# Finding the share of Se replaced by Te at which In4Se3S (single layer) reaches a target band gap

The question addressed here is which share of Se replaced by Te brings the band gap of In4Se3S (single layer) to 1.87 eV, to within 0.02 eV, and it is answered by a series of r2SCAN calculations with VASP. The setup permits computations at 0, 33.3, 66.7 and 100 %, and no further settings are included in the series.

Starting at 100 %, we obtain 1.60 eV. The extreme setting used in the first run produced a value that was too low, which leaves only one side of the range open. The run with 66.7 % follows and gives 1.73 eV. Drawing a straight line through the two most recent results, we estimate that the target is reached near 31 %. We therefore run at 33.3 %, the closest available setting, and obtain 1.87 eV. This lies within the tolerance around the target of 1.87 eV, so the search ends here after three runs.